**TaP (I4_1md) and strain along [110] under uniaxial stress: a step-by-step search for a wanted volume per atom**

In this example we want to find the strain along [110] under uniaxial stress at which the volume per atom of TaP (I4_1md) comes to 15.39 Å³, within 0.01 Å³. We answer this with calculations using PBEsol in SIESTA. Only -0.8, 0, +0.8 and +1.6 % are available as settings for the runs, and any answer must be chosen from among them.

The first run is made at +0.8 % and gives a value of 15.54 Å³. Since the result so far is too high and since stretching a crystal usually gives it more volume, the sensible next step is 0 %. Running it gives 15.47 Å³.

The last two runs define a straight line that crosses the target at around -0.91 %. At -0.8 %, the closest setting to that, the result is 15.40 Å³. That result is close enough to the target, 15.39 Å³, and the search ends after three runs.